At what biaxial strain in the (0001) plane does the mean nearest-neighbour distance of Ga5InN6 (P3m1) come to 1.9493 Å, within 0.0004 Å? To find out, we ran r2SCAN+rVV10 calculations in the unnamed plane-wave code at several settings. The settings open to us are -1, -0.5, 0, +0.5 and +1 %, and no runs are possible in between.

The first run, at 0 %, gives 1.9527 Å. Our current value is too high. Physics points the way here: stretching a crystal usually moves its atoms apart. Following that, we moved to −1 % and obtained 1.9484 Å. Since the results at −1 % and 0 % bracket the target, we try −0.5 %, which lies between them, and get 1.9506 Å. No available setting gives a result within the tolerance. The target, 1.9493 Å, falls between what −1 % and −0.5 % produce, and these two are neighbours in the range. Of them, −1 % comes closest at 1.9484 Å. Interpolating linearly between the two results puts the target at roughly −0.80 %.